Picking a crystal by band gap among crystals of two elements

The goal is to find, among 11 crystals of two elements, a crystal whose band gap is 3.6 eV to within 0.3 eV. The band gap was computed with HSE06 in the unnamed plane-wave code, candidate by candidate. For each candidate, the mean atomic mass is already available:

| candidate | structure | mean atomic mass (u) |
|---|---|---|
| SiO2 | P3_121 | 20.03 |
| SiO2 | P4_32_12 | 20.03 |
| NaH | NiAs type | 12.00 |
| Na2O | antifluorite | 20.66 |
| Sb2Te3 | tetradymite | 125.26 |
| PbS | R3m | 119.63 |
| BaTe | zinc blende | 132.47 |
| MnI2 | CdI2 type | 102.91 |
| PbTe | rock salt | 167.40 |
| SnTe | P6_3/mmc | 123.16 |
| MgTe | rock salt | 75.95 |

The earlier results for crystals of two elements point to a trend: a higher mean atomic mass mostly goes along with a smaller band gap. That's what guides the choice here.

1. I started with MgTe, which gives 1.1 eV.
2. Too low. Moving to a lower mean atomic mass, the next candidate is Na2O (20.66 u), which gives 3.4 eV.

It's within the tolerance, so this is the one. Total: two runs.